## A search among crystals that contain selenium for a given effective hole mass: progress report

Using r2SCAN in VASP 6.6.1, we calculate the effective hole mass of 13 crystals that contain selenium one at a time until we find one at 0.39 mₑ, within 0.02 mₑ. Earlier calculations already give the band gap for every candidate. These values are collected here.

\begin{tabular}{lrr}
\hline
candidate & structure & band gap (eV) \\
\hline
Cd4Hg2Te4SeS & C2 & 0.5 \\
Bi4Se4ICl3 & Pm & 1.8 \\
Bi2Se3 & Pnma & 1.3 \\
Cd5SeS4 & Imm2 & 1.3 \\
Zn4TeSe3 & P3m1 & 1.0 \\
CaMgSe2 & P4/mmm & 1.9 \\
Mg4CdSe2S3 & R3m & 2.8 \\
ScAgSe2 & P2\_12\_12\_1 & 1.1 \\
Ge2SnTe2Se & P3m1 & 0.6 \\
CdPb3Te2Se2 & Cm & 0.9 \\
Mg2Zn3Se4S & R3m & 2.3 \\
MgCdTeSe & Pmm2 & 1.7 \\
Ca2MgSe3 & Immm & 2.8 \\
\hline
\end{tabular}

We let earlier results guide the search. For crystals that contain selenium, those with a larger band gap have mostly shown a larger effective hole mass.

1. The first candidate is Mg4CdSe2S3, and its effective hole mass comes out as 0.67 mₑ.
2. The target lies lower, so we went to a crystal with a smaller band gap: Mg2Zn3Se4S, at 2.3 eV, which gives 0.37 mₑ.

This crystal is the one we were looking for, so the search stops here.